One of 10 crystals of space group R3 is wanted whose minimum direct gap is 4.331 eV within 0.100 eV. The minimum direct gap comes from HSE03 runs in VASP, one crystal per run. Relaxation of the structures had been done earlier, with PBE. For all candidates, the mean atomic mass is known in advance:

```
candidate   mean atomic mass (u)
ScAlBi2O6                     59
ScIn3O6                       49
MgZnGe2O6                     33
ScAlIn2O6                     40
NaLiNb2Se6                    69
TiFe2PbO6                     46
La2ScAlO6                     45
NaLiNb2S6                     41
LaYCr2O6                      43
NaLiNb2O6                     31
```

The mean atomic mass serves as a guide here, since earlier results for crystals of space group R3 show that a higher mean atomic mass mostly comes with a smaller minimum direct gap.

First run: LaYCr2O6, giving 4.163 eV.

Since that is too low, NaLiNb2S6, with a lower mean atomic mass of 41 u, is next. Result: 1.519 eV.

NaLiNb2S6 gives a result further from the target than its mean atomic mass would suggest. The mean atomic mass is not all that counts, and the search goes on. Since that is too low, NaLiNb2O6, with a lower mean atomic mass of 31 u, is next. Result: 4.409 eV.

It meets the target 4.331 eV, and the search ends with this crystal.